The task is to pick from 10 crystals of four elements one whose shear modulus is 95.0 GPa, to within 6.0 GPa. I run PBEsol calculations in the unnamed code for one candidate after another.

From earlier calculations, the candidates have the following volumes per atom.

| candidate | structure | volume per atom (Å³) |
|---|---|---|
| Mg2ZnHgS4 | I-42m | 22.255 |
| KAs4IO6 | P6/mmm | 18.434 |
| AlCdBiTe | R3m | 32.950 |
| Zn2Cd2Te3Se | P3m1 | 29.517 |
| V2WCN2 | P3m1 | 9.095 |
| Zn2CdHgS4 | P3m1 | 22.011 |
| TaNbMo2As8 | Pm | 17.114 |
| GaPSe2S2 | C2 | 23.772 |
| Ti3Mo3C2N4 | P-3m1 | 9.951 |
| ZrTaW2Si8 | C222 | 14.295 |

I choose using a trend from earlier results for crystals of four elements: where the volume per atom is larger, the shear modulus is mostly lower.

I begin with Zn2Cd2Te3Se and get a shear modulus of 16.7 GPa. The value is too low, so the next candidate is Mg2ZnHgS4, with a smaller volume per atom of 22.255 Å³. It yields 20.5 GPa. Since that falls short, I pick ZrTaW2Si8, with the smaller volume per atom of 14.295 Å³. Its result is 112.8 GPa. The straight line through the last two results crosses the target at a volume per atom of about 15.830 Å³. I therefore calculate TaNbMo2As8 (17.114 Å³), which gives 92.0 GPa. This is the crystal I was looking for, found after four runs.